Here we look for the biaxial strain in the (0001) plane at which the mean nearest-neighbour distance of Si3GeC4 (P3m1) equals 1.8831 Å, within 0.0006 Å, based on LDA calculations in GPAW. Runs are available only at the following settings: -1.5, -1, -0.5 and 0 %.

Starting at -1.5 %, the calculation gives 1.8730 Å. At this point the value is too low. We know that stretching a crystal usually moves its atoms apart. Following that, the next choice is -1 %, and the result is 1.8784 Å. Drawing a straight line through the last two results puts the target near -0.56 %. The closest setting on offer is -0.5 %, and it gives 1.8830 Å. That falls within the tolerance, which completes the search in three runs.